Adjusting the lattice parameter c of TiCu (WC type) by varying the pressure

Here the aim is to adjust the pressure until the lattice parameter c of TiCu (WC type) comes within 0.004 Å of 4.526 Å. Each run is a calculation with PBEsol in VASP. The available settings are limited to 0, 2.5, 5, 7.5 and 10 GPa, and the answer must be sought among these.

Our starting point is 7.5 GPa, which gives 4.471 Å. The value so far is too low. We know that pressure usually shortens the lattice parameters, so the next setting to try is 2.5 GPa. It gives 4.507 Å. The last two runs define a straight line, which crosses the target at approximately -0.1 GPa. At the nearest available setting, 0 GPa, we obtain 4.527 Å. The value agrees with the target of 4.526 Å within the tolerance, which concludes the search after three runs.